We searched 9 crystals of four elements for one with an elastic constant C44 of 69.78 GPa, to within 2.00 GPa. Candidates were calculated one after the other with MACE-MPA-0+D3(BJ) in MACE.

The table below gives the mean nearest-neighbour distance for each candidate, as obtained in earlier calculations.

```
candidate           mean nearest-neighbour distance (Å)
Al4SbAsP2 (R3m)                                    2.40
Cd3Hg3Se5S (P3m1)                                  2.64
Ga2InBiO6 (R3)                                     2.02
Ba2YTaO6 (P4/mmm)                                  2.23
LaNbSi2O8 (I-4m2)                                  1.75
Zn2AlGa3O8 (R-3m)                                  1.96
Au2HgSiTe4 (I-42m)                                 2.63
HfCd2GeO6 (R3)                                     1.99
Zn4Si3GeAs8 (P-4)                                  2.40
```

For crystals of four elements, earlier results indicate that the elastic constant C44 is mostly lower where the mean nearest-neighbour distance is larger. The choice of candidates follows this trend. For the first candidate, Ga2InBiO6, the calculation yields an elastic constant C44 of 57.27 GPa. The result falls short of the target, which points to a crystal with a smaller mean nearest-neighbour distance. For Zn2AlGa3O8, with 1.96 Å, the value is 69.48 GPa. That matches the target of 69.78 GPa, so this is the crystal sought, found after two runs.